Finding the biaxial strain in the (001) plane that gives AlCo (CsCl type) the wanted volume per atom

The task was to determine the biaxial strain in the (001) plane that brings the volume per atom of AlCo (CsCl type) to 11.08 Å³ within 0.02 Å³. I used PBEsol in the unnamed code for this. The calculations can only be carried out at -1.6, -0.8, 0, +0.8 and +1.6 %, so the answer is limited to these settings.

At 0 %, the first calculation gave 11.25 Å³. It is known that stretching a crystal usually gives it more volume. As the value was too high, the next run used -1.6 %, and the result was 11.07 Å³. As this is within the tolerance, no further runs were needed. The search took two runs in total.